Which of the crystals that contain sulfur has the wanted effective electron mass

This entry looks for an effective electron mass of 0.78 mₑ, to within 0.03 mₑ, among 11 crystals that contain sulfur, calculating one candidate at a time with PBEsol in CP2K. Relaxation of the structures was done separately, with r2SCAN, ahead of these runs. The table below collects the band gap of each candidate, known from previous calculations.

\begin{tabular}{lrr}
\hline
candidate & structure & band gap (eV) \\
\hline
In4Te5S & Cm & 0.44 \\
CdCu2SiSeS3 & Cm & 0.74 \\
NaLiH2S2 & Pm & 3.17 \\
ZrPtSn2S8 & C2/m & 0.56 \\
Zn3HgS4 & P3m1 & 0.72 \\
LuScB2S6 & R-3 & 1.53 \\
Mg3HgS4 & P3m1 & 1.20 \\
Cd3HgS4 & P3m1 & 0.43 \\
Zn4TeSe2S & P1 & 0.64 \\
Zr3Hf3S2N6O & Cm & 1.20 \\
ScInB2S6 & R-3 & 1.16 \\
\hline
\end{tabular}

Earlier results for crystals that contain sulfur show that those with a larger band gap mostly have a larger effective electron mass. This guides the choice among the candidates. Starting with CdCu2SiSeS3, the result is 0.14 mₑ. Since this falls short, a candidate with a larger band gap is chosen: LuScB2S6 (1.53 eV), which returns 0.98 mₑ. Above target, so the next pick is ScInB2S6, whose band gap, 1.16 eV, is smaller. Result: 0.78 mₑ. Close enough to 0.78 mₑ. This crystal is the one, found after three runs.